The aim is to find, among 9 nitrogen-doped crystals that contain carbon, one whose substitution energy equals -1.9 eV within 0.1 eV. Candidates are calculated one at a time with MACE-MPA-0, using MACE 0.3.16. Earlier calculations give the change in volume per atom for every candidate, as listed in the following table.

```
candidate,crystal structure,defect,change in volume (%)
SrHfB2C2,P-3m1,"N-doped, cell of 24 atoms",1.273
TiMoC,P3m1,"N-doped, cell of 27 atoms",-0.267
ZrNb3C4,R-3m,"N-doped, cell of 32 atoms",-0.221
TaVC,P3m1,"N-doped, cell of 27 atoms",-0.444
ZrHfC2,R-3m,"N-doped, cell of 28 atoms",-0.673
Si8Ge3C5,P-4,"N-doped, cell of 32 atoms",0.058
NbVC2,P-6m2,"N-doped, cell of 36 atoms",-0.338
Ti2CS,P6_3/mmc,"N-doped, cell of 32 atoms",-0.483
Ta3AlC2,P6_3/mmc,"N-doped, cell of 48 atoms",-0.065
```

Earlier results for nitrogen-doped crystals that contain carbon show that those with a larger change in volume per atom mostly have a higher substitution energy. This guides the choice of candidates.

The first candidate is N-doped Ta3AlC2, with a calculated substitution energy of -0.4 eV. This is above the target, so a crystal with a smaller change in volume per atom is next: N-doped ZrHfC2, with -0.673 %. It gives -2.1 eV. Drawing a straight line through the last two points gives a change in volume per atom of about -0.601 % for the target. N-doped Ti2CS, with -0.483 %, is the nearest of those left and gives -1.4 eV. No untried candidate has a change in volume per atom in the interval from -0.673 % to -0.483 %, which is where the results and the search rule locate the wanted crystal. The search therefore stops here. The nearest result was that of N-doped ZrHfC2, -2.1 eV.